### Searching crystals of three elements for a target mean nearest-neighbour distance

We look for a crystal with a mean nearest-neighbour distance of 2.3889 Å, give or take 0.0400 Å, among 10 crystals of three elements. The mean nearest-neighbour distance is computed for one candidate after another, with SevenNet-0 in SevenNet. Below is the mean atomic mass for all candidates, known before the search starts.

| candidate | mean atomic mass (u) |
|---|---|
| Si2GeN4 (R3m) | 26.40 |
| Zn2CuO3 (Cm) | 40.38 |
| MnNi2Sb (Heusler) | 73.52 |
| Ba3SO2 (I4/mmm) | 79.34 |
| Ca2TaN3 (C2/m) | 50.52 |
| Cs2IBr (P4/mmm) | 118.16 |
| Ta2Ru9W (P4/mmm) | 121.28 |
| Mg3Cd2O5 (R-3m) | 37.77 |
| LuAuSn (half-Heusler) | 163.55 |
| CoNiMo2 (Pmmm) | 77.38 |

Among crystals of three elements, a higher mean atomic mass has mostly gone with a larger mean nearest-neighbour distance in earlier results. We use that to guide the choice.

1. The first candidate is Cs2IBr, and its mean nearest-neighbour distance comes out as 3.9090 Å.
2. Being too high, this points towards a lower mean atomic mass. The candidate Mg3Cd2O5, with a mean atomic mass of 37.77 u, gives 2.1975 Å.
3. Drawing a straight line through the last two points, the target should sit at a mean atomic mass near 46.76 u. The closest remaining candidate is Ca2TaN3 at 50.52 u, which gives 2.2223 Å.
4. Too low a value calls for a higher mean atomic mass. The candidate MnNi2Sb, with 73.52 u, is calculated next and gives 2.6188 Å.

The search stops here without a match. Going by the results so far and the rule that guided the search, the crystal we are after should have a mean atomic mass between 50.52 u and 73.52 u, but none of the candidates not yet tried falls in that range. The closest result came from Ca2TaN3, at 2.2223 Å. This took four runs in total.